Screening crystals of three elements by effective hole mass

Using r2SCAN+D3(BJ) in GPAW 26.7.0, we calculate the effective hole mass of 12 crystals of three elements one after another until one reaches 0.24 mₑ within 0.02 mₑ. We use crystal structures that were previously relaxed with r2SCAN. Earlier calculations provide the band gap for every candidate, as the following table shows.

| candidate | band gap (eV) |
|---|---|
| Zn2TeSe (P3m1) | 1.001 |
| Li6ZnS4 (P6_3mc) | 3.514 |
| LiAsSe2 (C2/m) | 0.481 |
| Na6ZnS4 (P6_3mc) | 2.753 |
| In5As3P2 (Imm2) | 0.406 |
| Al3As2P (I-4m2) | 1.808 |
| Cd2TeSe (Cm) | 0.920 |
| Al3As2P (P3m1) | 1.745 |
| Cu2HgI4 (I-42m) | 0.926 |
| AlAuSe2 (I-42d) | 0.634 |
| Ga5As3P2 (Imm2) | 1.517 |
| LiSbS2 (P3m1) | 0.718 |

We rely on earlier results for crystals of three elements, in which a larger band gap mostly accompanies a larger effective hole mass, to select among the candidates.

Starting with LiSbS2, we find an effective hole mass of 0.17 mₑ.

To bring the value up, we select Zn2TeSe, whose band gap of 1.001 eV is larger, and obtain 0.28 mₑ.

A linear estimate from the last two points suggests a band gap near 0.898 eV. The closest remaining candidate is Cd2TeSe, at 0.920 eV, giving 0.25 mₑ.

This crystal meets the requirement, and no further candidates need checking.